This entry searches 12 crystals that contain ruthenium for a maximum zone-centre phonon frequency without LO shift of 182 cm⁻¹ within 10 cm⁻¹, calculating one candidate at a time by PET-MAD-S 1.6 in UPET. The mean atomic mass of each candidate is already known and is listed below.

```
candidate,structure,mean atomic mass (u)
Ru2Pb3,P-4c2,164.75
AlCu2Ru,P-3m1,63.79
Ti2RuWO8,Cm,42.39
Zr2NbRuN4,Cmmm,54.06
AlRu2W,Heusler,103.24
Cu2Ru,CdI2 type,76.05
RuMoGe,P-6m2,89.88
NbAlPtRu,P4mm,104.01
RuW,P4/mmm,142.45
Li2AlRu,F-43m,35.48
PdRuSiGe,P2_1,77.05
RuSi,P2_13,64.58
```

For crystals that contain ruthenium, earlier results show that a lower maximum zone-centre phonon frequency without LO shift mostly comes with a higher mean atomic mass. This guides my choice among the candidates. For AlCu2Ru, the first candidate, the result is 319 cm⁻¹. Since the result lies above the target, I choose a candidate with a higher mean atomic mass. It is RuMoGe (89.88 u), and the result is 252 cm⁻¹. Drawing a straight line through the two latest results, I expect the target at a mean atomic mass of roughly 117.14 u. Among those left, NbAlPtRu, at 104.01 u, is nearest, and I obtain 333 cm⁻¹. This goes against the rule: NbAlPtRu lies further from the target than before. So mean atomic mass alone does not settle the matter, and I continue. To bring the value down I take RuW, whose mean atomic mass of 142.45 u is higher. It yields 181 cm⁻¹. So this is the crystal the search was meant to find.